### Tuning of BN (zinc blende) toward a target mean nearest-neighbour distance by means of the share of B replaced by Al

The share of B replaced by Al at which the mean nearest-neighbour distance of BN (zinc blende) reaches 1.59 Å, within 0.02 Å, is determined from calculations with PBEsol in Quantum ESPRESSO. The set of settings for which runs are possible is limited to 0, 25, 50, 75 and 100 %.

The first calculation, at 75 %, gives 1.74 Å. This value is too high. Since a single run does not show in which direction the setting must be changed, a second calculation is performed at 50 %, which gives 1.69 Å.

The last two runs define a straight line that meets the target near 0 %. The closest setting that can be used is 0 %, which gives 1.56 Å. A setting between 0 % and 50 % is required, since the target lies between their results. At 25 %, 1.64 Å is obtained. Neither 0 % nor 25 % gives a result within the tolerance of the target, although these neighbouring settings bracket 1.59 Å. The closest result is that of 0 %, 1.56 Å. By linear interpolation, the target would be reached at about 9 %.